The target is a maximum gap near the Fermi level of 4.1 eV, within 0.1 eV. The candidates are 12 nitrogen-doped crystals that contain oxygen. Each is calculated in turn with PBEsol in the unnamed code.

From earlier calculations we have the following changes in volume per atom.

| candidate | crystal structure | defect | change in volume (%) |
|---|---|---|---|
| KNbO3 | Amm2 | N-doped, cell of 40 atoms | 0.5 |
| MgZn6CdO8 | Cm | N-doped, cell of 32 atoms | 0.0 |
| BaTi2PbO6 | I4mm | N-doped, cell of 40 atoms | 0.8 |
| VTlO3 | Pbcm | N-doped, cell of 40 atoms | -0.4 |
| Ca2GeO4 | P2_1/c | N-doped, cell of 28 atoms | 0.8 |
| SrTiO3 | cubic perovskite | N-doped, cell of 40 atoms | 0.5 |
| GeO2 | P4_12_12 | N-doped, cell of 24 atoms | 0.2 |
| AlHO2 | Pa-3 | N-doped, cell of 32 atoms | 1.2 |
| GdTaO4 | C2/c | N-doped, cell of 24 atoms | 0.7 |
| MgCr2O4 | I4_1/amd | N-doped, cell of 28 atoms | -0.2 |
| HfGeO4 | I4_1/a | N-doped, cell of 24 atoms | 0.8 |
| CaFe2Si4O12 | C2 | N-doped, cell of 38 atoms | -2.3 |

Among nitrogen-doped crystals that contain oxygen, a larger change in volume per atom mostly goes with a larger maximum gap near the Fermi level. Earlier results show this. We use it to pick the next candidate. The search begins with N-doped GdTaO4. It gives 2.3 eV. The value falls short of the target. We pick a larger change in volume per atom. N-doped BaTi2PbO6 has 0.8 % and yields 1.1 eV. N-doped BaTi2PbO6 did not behave as expected. Its value moved away from the target. The change in volume per atom alone does not decide the result. We continue. As the last value lies below the target, N-doped AlHO2, with a larger change in volume per atom of 1.2 %, follows. It yields 4.1 eV. The result meets 4.1 eV. So this crystal is the answer.